Searching among crystals that contain molybdenum for a given maximum zone-centre phonon frequency without LO shift

Which of 11 crystals that contain molybdenum has a maximum zone-centre phonon frequency without LO shift of 386.38 cm⁻¹, within 20.00 cm⁻¹? To find out, the maximum zone-centre phonon frequency without LO shift is calculated with rVV10 in the unnamed code for one candidate at a time.

Values of the volume per atom, known from earlier calculations, are available for all candidates and are gathered below.

| candidate | structure | volume per atom (Å³) |
|---|---|---|
| MoTe2 | P6_3mc | 26.8 |
| PtMoSe4 | P-6m2 | 22.1 |
| MoTe2 | P-6m2 | 27.3 |
| W3MoO8 | P-6m2 | 11.7 |
| WMoO6 | Pm | 12.9 |
| TaMoTe4 | P-6m2 | 27.4 |
| MoTeSe | P-6m2 | 23.8 |
| NbReMo2S8 | P-6m2 | 18.9 |
| MoTeS | R3m | 22.0 |
| MoS2 | P6_3/mmc | 18.5 |
| PtMoTe4 | P-6m2 | 27.0 |

Among crystals that contain molybdenum, a larger volume per atom has mostly gone together with a lower maximum zone-centre phonon frequency without LO shift in earlier results, and the search makes use of this.

A first calculation, for NbReMo2S8, yields a maximum zone-centre phonon frequency without LO shift of 431.20 cm⁻¹. With the last value too high, MoTeS is taken next, as its volume per atom (22.0 Å³) is larger. The calculation yields 390.02 cm⁻¹. That matches the target of 386.38 cm⁻¹ within the tolerance, so this is the crystal that was looked for.